This entry searches 9 films with (11-20) faces that contain sulfur for one with an ionisation energy of 4.7 eV, allowing 0.1 eV. I calculate candidates in turn with LDA, using GPAW. All structures had first been relaxed using PBE. Earlier calculations provide the band gap for all candidates, listed here.

| candidate | crystal structure | film | band gap (eV) |
|---|---|---|---|
| ZnS(11-20) | wurtzite | 7.7 Å | 2.46 |
| MgCdSeS(11-20) | P3m1 | 8.4 Å | 1.96 |
| GeSnTeS(11-20) | R3m | 6.3 Å | 0.59 |
| Be3Se2S(11-20) | – | 11 Å, S at the surface | 4.26 |
| CdHgSeS(11-20) | – | 8 Å, Se at the surface | 0.94 |
| Al2CS(11-20) | R3m | 13.8 Å | 0.81 |
| Ca2Zn2SeS3(11-20) | P3m1 | 6.3 Å | 2.22 |
| SnPbSeS(11-20) | R3m | 8.5 Å | 0.97 |
| SnPb2SeS2(11-20) | P3m1 | 6.4 Å | 0.50 |

Among films with (11-20) faces that contain sulfur, the band gap and the ionisation energy have mostly risen together in earlier results: where the band gap is larger, the ionisation energy is usually higher. The search uses this as a guide. Starting with CdHgSeS(11-20), the ionisation energy is 5.7 eV. Too high, so I pick SnPb2SeS2(11-20), whose band gap is smaller at 0.50 eV. Its result is 4.7 eV. This is the crystal that was looked for, so the search ends here.